Calculations with G0W0@PBE in VASP are used to find the biaxial strain in the (0001) plane that brings the band gap of BN (P6_3/mmc) to 5.43 eV, within 0.02 eV. Relaxation of the crystal structures had been done with rev-vdW-DF2 before the present calculations. Calculations can be done at -4.5, -3, -1.5 and 0 % and at no other setting.

Starting at 0 %, the result is 5.12 eV. A value that is too low at the outermost setting leaves a single direction open. The search therefore continues with −1.5 % and obtains 5.28 eV. A linear estimate from the last two runs puts the target at about −2.9 %. The nearest available setting, −3 %, gives 5.44 eV. This agrees with 5.43 eV to within the tolerance, and the search is complete.